Using PET-OMAD-S in UPET, we look for the strain along [1-100] under uniaxial stress at which TiSiO4 (P-6m2) reaches a volume per atom of 20.594 Å³, allowing 0.006 Å³ either way. The available settings are 0, +1, +2 and +3 %, and no others can be run.

Starting at 0 %, we get 20.513 Å³. Given that stretching a crystal usually gives it more volume, and with the last value too low, the search moves on to +2 %. That run gives 20.594 Å³. With that, the result is inside the tolerance and no further runs are needed.